### Progress on finding the pressure that gives Zn3CdSe2S2 (P3m1) the wanted minimum direct gap

At what pressure does the minimum direct gap of Zn3CdSe2S2 (P3m1) come to 0.713 eV, within 0.010 eV? To answer this, we ran calculations with LDA+U in Quantum ESPRESSO 7.5 at a sequence of settings. The structures used here were relaxed beforehand with PBE. Only the settings 0, 2, 4, 6 and 8 GPa were available for runs, and no values between them have been computed.

At 6 GPa, the first calculation returned 0.665 eV. The result lay too low. To learn which way to move, we ran a second calculation at 2 GPa, giving 0.549 eV. Drawing a straight line through the two most recent results puts the target near 7.7 GPa. We therefore chose 8 GPa, which is as close as the settings allow, and found 0.713 eV. That is close enough to the target of 0.713 eV, and no further runs were needed.